**Finding a chosen density among crystals of space group P6_3/mmc**

This entry searches 12 crystals of space group P6_3/mmc for one with a density of 4.1 g/cm³, within 0.3 g/cm³. Each candidate is calculated in turn with PBE in VASP 6.6.1.

Each candidate's mean atomic mass is already available, as listed here.

```json
[
  {"candidate": "AlNi4", "mean atomic mass (u)": 52.4},
  {"candidate": "ZnCuO", "mean atomic mass (u)": 48.3},
  {"candidate": "Ru3C", "mean atomic mass (u)": 78.8},
  {"candidate": "Si3C", "mean atomic mass (u)": 24.1},
  {"candidate": "NiCu2", "mean atomic mass (u)": 61.9},
  {"candidate": "ZnBi3", "mean atomic mass (u)": 173.1},
  {"candidate": "BeSe", "mean atomic mass (u)": 44.0},
  {"candidate": "CaBC", "mean atomic mass (u)": 21.0},
  {"candidate": "ZnCd2S", "mean atomic mass (u)": 80.6},
  {"candidate": "LiTa3", "mean atomic mass (u)": 137.4},
  {"candidate": "B3F2", "mean atomic mass (u)": 14.1},
  {"candidate": "Sc3Ta", "mean atomic mass (u)": 79.0}
]
```

Among crystals of space group P6_3/mmc, a higher mean atomic mass has mostly gone with a higher density in earlier results. That is a useful guide for picking the next candidate.

Starting with ZnCd2S, the calculation gives 6.1 g/cm³. To bring the value down, a crystal with a lower mean atomic mass is needed. AlNi4, with a mean atomic mass of 52.4 u, gives 7.5 g/cm³. The result for AlNi4 moved away from the target, against the rule of thumb, so the mean atomic mass is not all that counts. The search goes on. Since the result is above the target, a crystal with a lower mean atomic mass comes next. B3F2, at 14.1 u, gives 2.6 g/cm³. Drawing a straight line through the two latest results, the target should lie near a mean atomic mass of 25.8 u. The closest remaining candidate is Si3C (24.1 u), which yields 3.2 g/cm³. The last two results, joined by a straight line, suggest a mean atomic mass of about 39.1 u. Next is therefore BeSe, at 44.0 u, the nearest remaining candidate, giving 3.3 g/cm³. Too low. Moving to a higher mean atomic mass, the next choice is ZnCuO (48.3 u), which yields 4.3 g/cm³. This meets the target: ZnCuO, with 4.3 g/cm³, found after six runs.